**Adjusting the biaxial strain in the (001) plane to reach a set mean nearest-neighbour distance in Co2Pt4Ge3 (Amm2)**

Using MACE-MPA-0 in MACE 0.3.16, we determined the biaxial strain in the (001) plane required for the mean nearest-neighbour distance of Co2Pt4Ge3 (Amm2) to equal 2.4316 Å within 0.0005 Å. Runs are available at -1, -0.5, 0, +0.5 and +1 % and at no other settings.

The first run was performed at -0.5 % and gave 2.4282 Å. The next setting, 0 %, was selected on physical grounds: the value so far was too low, and stretching a crystal usually moves its atoms apart. This run gave 2.4317 Å. The result is within the tolerance, and no further runs were needed. In total the search took two runs. By interpolation, the precise value of 2.4316 Å corresponds to about -0.014 %.